Searching films that contain gallium for a target ionisation energy

The aim is an ionisation energy of 5.403 eV, within 0.090 eV, among 12 films that contain gallium. Each candidate gets its own PBE calculation in CP2K. For the structures, a prior PBEsol relaxation was used.

The table below collects the band gap of each candidate, known from previous calculations.

| candidate | crystal structure | film | band gap (eV) |
|---|---|---|---|
| GaInAsN(11-20) | P3m1 | 3.8 Å | 1.8 |
| AlGaCu2O4(11-20) | P-3m1 | 7.3 Å | 0.8 |
| AlGa2AsP2(010) | Imm2 | 7.8 Å | 1.1 |
| Ga5SbAs4(010) | Imm2 | 10.2 Å | 0.3 |
| AlGa2As3(010) | Imm2 | 6.0 Å | 0.2 |
| Al2GaInN4(11-20) | P3m1 | 8.1 Å | 1.4 |
| GaInSbP(11-20) | R3m | 8.5 Å | 1.0 |
| Al2GaSb3(010) | Cm | 19.6 Å | 0.6 |
| Al4GaAs5(100) | I-4 | 18.0 Å | 0.7 |
| GaHO2(010) | Pnma | 7.4 Å | 2.6 |
| Ga3As2P(100) | Imm2 | 7.9 Å | 1.1 |
| GaF3(10-10) | R-3c | 7.2 Å | 3.7 |

Guiding the choice: in earlier results for films that contain gallium, those with a larger band gap mostly had a higher ionisation energy.

1. A first calculation on AlGaCu2O4(11-20) returns 4.551 eV.
2. The result lies below the target, so the search moves to a larger band gap. Al2GaInN4(11-20), at 1.4 eV, gives 5.456 eV.

Close enough to 5.403 eV. This crystal is the one, found after two runs.